Using VASP 6.6.1 with PBEsol, a series of runs for AlFeBi2O6 (C2/m) was made to locate the pressure that gives a mean nearest-neighbour distance of 1.963 Å to within 0.001 Å. Only the settings 0, 2, 4 and 8 GPa were accessible in the calculations.

Starting at 0 GPa, the calculation yields 1.967 Å.

Given that pressure usually brings the atoms closer together, and that the value so far is too high, the next setting is 2 GPa. It gives 1.963 Å.

This lies within the tolerance, so the search ends here.